### Value of the biaxial strain in the (0001) plane for a chosen mean nearest-neighbour distance in AlGaIn2Sb4 (P3m1)

The mean nearest-neighbour distance of AlGaIn2Sb4 (P3m1) should reach 2.706 Å, within 0.002 Å. The biaxial strain in the (0001) plane needed for this is found from PBEsol calculations in the unnamed code. Calculations are available only at the following settings: -2.4, -1.2, 0, +1.2 and +2.4 %.

At 0 %, the first run yields 2.715 Å.

It is known that stretching a crystal usually moves its atoms apart. As the value is too high, the search moves to -2.4 % and obtains 2.690 Å.

A straight line through the last two runs reaches the target at about -0.9 %. The nearest available setting, -1.2 %, gives 2.705 Å.

This is within the tolerance, which ends the search after three runs.